I want the strain along [0001] under uniaxial stress at which AlGa6As5P2 (R3m) has a density of 4.531 g/cm³, to within 0.004 g/cm³. The runs are SevenNet-0 calculations in SevenNet. The settings available to me are -2, -1, 0, +1 and +2 %, and no others.

Starting point: 0 %, giving 4.575 g/cm³.

The last result is too high, and stretching a crystal usually lowers its density. I therefore chose +1 % as the next setting. Result: 4.555 g/cm³.

Taking the last two points as a straight line puts the target at roughly +2.2 %, so I go to +2 %, the nearest setting. It gives 4.533 g/cm³.

That is within the tolerance, so I stop here after three runs.